### Finding the strain along [010] under uniaxial stress that gives TaNbO5 (Pmn2_1) a chosen transverse strain

We want to find the strain along [010] under uniaxial stress at which the transverse strain of TaNbO5 (Pmn2_1) comes to -0.103 %, to within 0.020 %, and use LDA calculations in VASP for this purpose. Runs exist for -1, -0.5, +0.5 and +1 % and for no other settings, so the question has to be answered on this grid.

The search begins at -1 %, where the value is 0.180 %. Our current result is too high. We know from physics that a crystal that is stretched in one direction usually shrinks across it. This points to -0.5 % as the next setting, and the calculation gives 0.092 %. A linear estimate based on the last two runs places the target at roughly +0.61 %. At +0.5 %, the closest setting we can use, the result is -0.096 %. This agrees with the target within the tolerance, which concludes the search.

The table below lists every run described above, in the order in which it was made.

```
strain (%)  transverse strain (%)
-1                          0.180
-0.5                        0.092
0.5                        -0.096
```